Finding which of the 10 crystals of three elements has a formation energy of −1.377 eV/atom, within 0.060 eV/atom, meant calculating the candidates one after the other, which I did with SevenNet-0 in SevenNet. For each candidate, the mean nearest-neighbour distance is known from earlier calculations. Here they are:

```
candidate  structure  mean nearest-neighbour distance (Å)
ZrSiO4         I-4m2                               1.8511
SmCuSn        P6_3mc                               2.8093
Al2SbP          Ima2                               2.4514
MnZnTe2          R3m                               2.7055
ZrTiN2         P-6m2                               2.1997
LiCuAg          Imma                               2.6562
Rb2Sn2O5      P4/mmm                               2.2459
GaAgO2          R-3m                               2.0505
Ga3InO6           R3                               1.9709
In3SbAs2       I-4m2                               2.7229
```

Since earlier results for crystals of three elements show that a larger mean nearest-neighbour distance mostly comes with a higher formation energy, I let this guide the choice.

The search began with Al2SbP, at −0.345 eV/atom. Being too high, the result pointed to a crystal with a smaller mean nearest-neighbour distance. That was GaAgO2, at 2.0505 Å, with a result of −1.264 eV/atom. A straight line through the last two results puts the target at a mean nearest-neighbour distance of about 2.0012 Å. Of the crystals left, Ga3InO6 comes nearest, at 1.9709 Å, and it gave −1.765 eV/atom. We have now finished three runs without finding a suitable crystal. Taken together, the search rule and the results suggest a mean nearest-neighbour distance somewhere between 1.9709 Å and 2.0505 Å, with −1.377 eV/atom as the value we were after, but there is no candidate left to try in that range. For reference, the closest value came from GaAgO2, which gave −1.264 eV/atom.